Out of 12 bismuth-doped crystals, which one has a change in volume per atom of 0.45 %, within 0.10 %? We calculate change in volume per atom one candidate at a time with PBEsol in the unnamed code.

The table below collects the distance to the site's neighbours of the candidates, as found in earlier calculations.

```
candidate  crystal structure                                                                 defect  mean distance to neighbours (Å)
Ge3Sn                   P3m1                                             Bi-doped, cell of 36 atoms                           2.8163
BeSe             zinc blende                                             Bi-doped, cell of 54 atoms                           2.7156
Si3Ge5Sn2               Imm2                                             Bi-doped, cell of 30 atoms                           2.7368
Si3Sn                 P2_1/m                                             Bi-doped, cell of 32 atoms                           2.7475
AgCSN                   Pnnm                                             Bi-doped, cell of 32 atoms                           2.2179
CdHgTeS                  R3m                                             Bi-doped, cell of 28 atoms                           2.7961
RuTeSe                Pmn2_1                                             Bi-doped, cell of 24 atoms                           2.6971
FeTe2                   Pnnm                                             Bi-doped, cell of 24 atoms                           2.6046
Se                    P3_121  Bi-doped, −2.25% biaxial strain in the (0001) plane, cell of 27 atoms                           2.7450
Mg2Cd3Se5              I-4m2                                             Bi-doped, cell of 50 atoms                           2.8201
HfNi2Si2              I4/mmm                                             Bi-doped, cell of 25 atoms                           2.5182
Ti2Sn               P6_3/mmc                                             Bi-doped, cell of 36 atoms                           2.9381
```

Looking at earlier results for bismuth-doped crystals, we see that a larger distance to the site's neighbours usually comes with a smaller change in volume per atom. That tells us where to look.

Starting with Bi-doped RuTeSe, the result is 2.14 %.

Too high. Next is Bi-doped Ti2Sn, whose distance to the site's neighbours is larger at 2.9381 Å, and it gives 0.50 %.

So the search stops here: this crystal is the one, found after two runs.